## Share of Sc replaced by Ni as a control on the mean nearest-neighbour distance of ScAl (CsCl type)

Calculations with PBEsol in VASP serve to locate the share of Sc replaced by Ni at which ScAl (CsCl type) reaches a mean nearest-neighbour distance of 2.471 Å, within 0.020 Å. The available settings were limited to 0, 33.3, 66.7 and 100 %.

Starting at 66.7 %, the calculation gives 2.532 Å. This is too high, and one run does not show which way to go, so a second run is made at 0 %. It gives 2.898 Å. Moving the wrong way, the value drifted from the target, so the search turns to 100 %, which gives 2.478 Å. This is within the tolerance, and the search ends after three runs.